## Finding the pressure at which BaSrMnWO6 (F-43m) reaches a given maximum atomic spin moment

In this exercise we look for the pressure at which BaSrMnWO6 (F-43m) has a maximum atomic spin moment of 4.209 μB, within 0.020 μB. The calculations are done with PBEsol+U in SIESTA. We start from structures that had already been relaxed with PBEsol. We are restricted to the settings 0, 4, 8 and 12 GPa, and no other runs can be performed.

Starting at 0 GPa, we find 4.481 μB. The first run sat at the very edge of the available settings, and its value came out too high. That leaves only one direction in which to move, so the next run uses 4 GPa. The result is 4.279 μB. Since the last step helped but fell short, we go on to 8 GPa, which gives 4.210 μB. The result is within the tolerance of the target, so we stop here, having made three runs.